The question is at which biaxial strain in the (0001) plane the Fermi velocity of TiTaC2 (R-3m) reaches 6.657 ×10⁵ m/s, within 0.040 ×10⁵ m/s. I answered it with PBEsol calculations in Quantum ESPRESSO 7.5. Only -3, -1.5, 0, +1.5 and +3 % are available as settings for the runs, so intermediate values can't be checked directly.

I started at 0 % and got 6.787 ×10⁵ m/s.

That's too high, and from one run there's no telling which way to go, so the second run is at −3 %. It gives 6.993 ×10⁵ m/s.

The linear estimate from the last two runs is about +1.9 %. I used the nearest available setting, +1.5 %, and got 6.579 ×10⁵ m/s.

No setting hits the target here. 0 % and +1.5 % are neighbours, and 6.657 ×10⁵ m/s lies between their results, but neither lands within the tolerance. The closest is +1.5 %, with 6.579 ×10⁵ m/s. A straight line between the two results reaches 6.657 ×10⁵ m/s at about +0.9 %.